# Transverse strain of CoPdO2 (R-3m) as a function of strain along [0001] under uniaxial stress

A target transverse strain of 0.56 %, with a tolerance of 0.05 %, is set for CoPdO2 (R-3m). The required strain along [0001] under uniaxial stress is located by calculations with HSE06 in the unnamed plane-wave code. No settings other than -2, -1, +1 and +2 % can be used for runs.

A value of -0.26 % results from the initial run at +1 %. The value obtained so far is too low. Since a crystal that is stretched in one direction usually shrinks across it, -1 % was run next, and 0.28 % was obtained. A straight line through the last two runs reaches the target at about -2.0 %. The nearest available setting, -2 %, gives 0.58 %. With this, 0.56 % is reached within the tolerance, and no further setting is tried.